The aim of this search is to find which of 14 crystals of space group Imm2 has a mean nearest-neighbour distance of 2.0362 Å, within 0.0300 Å. The mean nearest-neighbour distance is calculated for one candidate at a time with PET-OMat-S in UPET. The search can draw on the mean atomic mass, which is known for each candidate and listed below.

```
candidate,mean atomic mass (u)
Cu2GeSe3,72.77
In2Se2S,83.93
LaPrAl2Si2,64.99
GaIn4Bi2P3,103.99
Ta4Nb4P7C,82.77
AlGa4As5,68.05
MgCd2Se2S,73.19
CoCuPt,105.85
Sb3N5,54.41
TiVW2N2,82.42
TaNbGe2BiSb,124.98
Al2Ga3As3P2,54.98
AlIn2SbAs2,88.04
ZrNb2Ru2N5,54.92
```

Earlier results for crystals of space group Imm2 show that those with a higher mean atomic mass mostly have a larger mean nearest-neighbour distance, and this guides the choice of candidates. The search started from Ta4Nb4P7C, for which the calculated mean nearest-neighbour distance is 2.4600 Å. The last result is too high, so a crystal with a lower mean atomic mass was taken next: Sb3N5, with a mean atomic mass of 54.41 u. It gave 2.0448 Å. This identifies the crystal sought, and no further candidates need to be examined.